# A search among crystals of space group Fm-3m that contain bromine for a given elastic constant C12

Calculations with PBEsol in the unnamed plane-wave code, one candidate at a time, are to find which of 8 crystals of space group Fm-3m that contain bromine has an elastic constant C12 of 11.72 GPa within 0.10 GPa.

Earlier calculations supply the mean nearest-neighbour distance of the candidates, which the table below collects.

```
candidate,mean nearest-neighbour distance (Å)
Cs2SeBr6,2.84
K2SeBr6,2.81
Na6CdBr8,2.87
Cs2SnBr6,2.89
Cs2ZrBr6,2.89
Li6CdBr8,2.73
Cs2ScInBr6,2.95
Rb2SeBr6,2.82
```

In crystals of space group Fm-3m that contain bromine, as earlier results show, the elastic constant C12 mostly falls as the mean nearest-neighbour distance rises, being lower where the mean nearest-neighbour distance is larger, and the choice follows this. The first candidate is Cs2SnBr6, with an elastic constant C12 of 8.11 GPa. The result is too low, which points to a smaller mean nearest-neighbour distance. The next candidate is therefore K2SeBr6, with a mean nearest-neighbour distance of 2.81 Å, and it gives 11.69 GPa. This crystal matches the target, and the search ends here.